For GdFePt (Imma), the task is to tune the biaxial strain in the (001) plane until the mean nearest-neighbour distance is 2.7380 Å to within 0.0020 Å. The calculations were done with PET-OMat-S in UPET 0.3.1. For reference, the setup only allows runs at -1.2, 0, +1.2 and +2.4 %.

The first setting tried is 0 %, which gives 2.7575 Å.

The value so far is too high. Since stretching a crystal usually moves its atoms apart, the next setting to try is -1.2 %, which gave 2.7381 Å. That's within the tolerance, so the search is done.